The band gap of Si3N4 (P31c) as a function of biaxial strain in the (0001) plane

For Si3N4 (P31c), we seek the biaxial strain in the (0001) plane at which the band gap comes to 4.666 eV within 0.020 eV, using PBE calculations in GPAW 26.7.0. Calculations are available only at -2.25, -1.5, -0.75 and 0 %, so the answer must be chosen from these settings.

The search begins at −0.75 % with a value of 4.799 eV. This is too high, and one run does not show which way to go, so a second run follows at 0 %. It gives 4.659 eV. This agrees with the target of 4.666 eV within the tolerance, so the search ends after two runs. By interpolation, a value of precisely 4.666 eV is expected near −0.038 %.